# Finding the strain along [110] under uniaxial stress at which BeTe (zinc blende) reaches a set uniaxial stress

Question: at which strain along [110] under uniaxial stress does the uniaxial stress of BeTe (zinc blende) reach −2.628 GPa, within 0.300 GPa? I answer it with PBEsol calculations in Quantum ESPRESSO 7.5. The settings available to me are -2.4, -1.2, +1.2 and +2.4 %, and no others.

I start at −1.2 %, which gives −1.312 GPa.

The value so far is too high. Since more stretching needs more tensile stress, I moved to −2.4 %, which gives −2.724 GPa.

Close enough to −2.628 GPa. I stop the search after two runs.